Setting the minimum direct gap of VAlSe4 (I-4) through the biaxial strain in the (001) plane

Using PBEsol in GPAW, I looked for the biaxial strain in the (001) plane that brings the minimum direct gap of VAlSe4 (I-4) to 0.687 eV, to within 0.004 eV. I should say that runs are possible at -2.4, -1.2, 0, +1.2 and +2.4 % and at nothing in between.

I started at 0 %, which gave 0.747 eV. This is above the target, but a single run doesn't show which way to move. A second run at -2.4 % gave 0.689 eV. This result is close enough to 0.687 eV, so no further runs are needed. The search took two runs in total.